Screening crystals that contain silicon by density

Which of 8 crystals that contain silicon has a density of 2.73 g/cm³, within 0.08 g/cm³? Each candidate is calculated in turn. The calculations use r2SCAN+D4 in VASP.

The mean atomic mass of every candidate is already known. It is listed below.

\begin{tabular}{lrr}
\hline
candidate & structure & mean atomic mass (u) \\
\hline
SiC & Pmma & 20.0 \\
SiSe2 & CdI2 type & 62.0 \\
SiS2 & P3\_221 & 30.7 \\
SiO2 & P3\_221 & 20.0 \\
Si2TeS3 & Cm & 46.7 \\
SiSe2 & P3\_221 & 62.0 \\
Si3N4 & P6\_3/m & 20.0 \\
Zn2Si & antifluorite & 52.9 \\
\hline
\end{tabular}

Earlier results for crystals that contain silicon show a trend. Those with a higher mean atomic mass mostly have a higher density. This guides the choice. The rule applies only to crystals that contain silicon.

The first candidate is SiSe2 (P3_221). Its density comes out at 4.10 g/cm³.

Too high. The next pick is SiS2, whose mean atomic mass is lower, at 30.7 u. The result is 2.41 g/cm³.

Too low. The next pick is Si2TeS3, whose mean atomic mass is higher, at 46.7 u. The result is 2.76 g/cm³.

This crystal is the one sought. The search ends.